### Screening crystals of the CdI2 type that contain nickel for a chosen Fermi velocity

In this exercise, the Fermi velocity of 10 crystals of the CdI2 type that contain nickel is calculated candidate by candidate with PBEsol in VASP 6.6.1, until one is found at 3.29 ×10⁵ m/s within 0.10 ×10⁵ m/s.

Each candidate's mean atomic mass is known already, and the table below lists it.

\begin{tabular}{lr}
\hline
candidate & mean atomic mass (u) \\
\hline
Co2Ni & 58.85 \\
NiPt2 & 149.62 \\
Al2Ni & 37.55 \\
CoNi2 & 58.77 \\
Ni2Pt & 104.16 \\
Ni2Rh & 73.43 \\
NiSi2 & 38.29 \\
In2Ni & 96.11 \\
FeNi2 & 57.74 \\
Ni2Pd & 74.60 \\
\hline
\end{tabular}

Among crystals of the CdI2 type that contain nickel, a higher mean atomic mass has mostly gone together with a lower Fermi velocity in earlier results. We use this tendency to choose among the candidates.

We begin with Ni2Pd, for which the calculation gives 2.54 ×10⁵ m/s.

The result falls short of the target. We therefore turn to Co2Ni, whose mean atomic mass is lower at 58.85 u, and obtain 3.35 ×10⁵ m/s.

The result matches the target of 3.29 ×10⁵ m/s within the tolerance, so this is the crystal we were looking for.